# Searching among crystals of three elements for a given maximum zone-centre phonon frequency without LO shift

The task: find which of 10 crystals of three elements reaches a maximum zone-centre phonon frequency without LO shift of 221 cm⁻¹, within 9 cm⁻¹, calculating one candidate at a time with PBE+D3(BJ) in CP2K. Earlier calculations supply the following values of mean nearest-neighbour distance:

\begin{tabular}{lr}
\hline
candidate & mean nearest-neighbour distance (Å) \\
\hline
GaAlAs2 (P3m1) & 2.4597 \\
BiSbS3 (R3m) & 2.7538 \\
Zn2TeS (P3m1) & 2.4135 \\
GaAlP2 (P3m1) & 2.3611 \\
Zn3TeSe2 (P-3m1) & 2.6833 \\
GeSn5N8 (Pm) & 1.9981 \\
CdPbS2 (R3m) & 2.6261 \\
Al2AsP (P-4m2) & 2.3953 \\
Hg3SeS2 (I-4m2) & 2.5942 \\
In4SbP3 (P-43m) & 2.6097 \\
\hline
\end{tabular}

In earlier results for crystals of three elements, mean nearest-neighbour distance and maximum zone-centre phonon frequency without LO shift mostly move in opposite directions, a larger mean nearest-neighbour distance coming with lower values of maximum zone-centre phonon frequency without LO shift. The next candidate is chosen accordingly.

First comes Al2AsP, which gives 422 cm⁻¹. This is more than the target, which points toward a larger mean nearest-neighbour distance. Zn3TeSe2, with 2.6833 Å, gives 178 cm⁻¹. The last two results, joined by a straight line, suggest a mean nearest-neighbour distance of about 2.6325 Å. Among the rest, CdPbS2 (2.6261 Å) is nearest. It gives 277 cm⁻¹. For a target of 221 cm⁻¹, the search rule and the results so far narrow the mean nearest-neighbour distance to between 2.6261 Å and 2.6833 Å. No untried candidate lies in this interval, so the search stops here. The closest result remains 178 cm⁻¹, for Zn3TeSe2.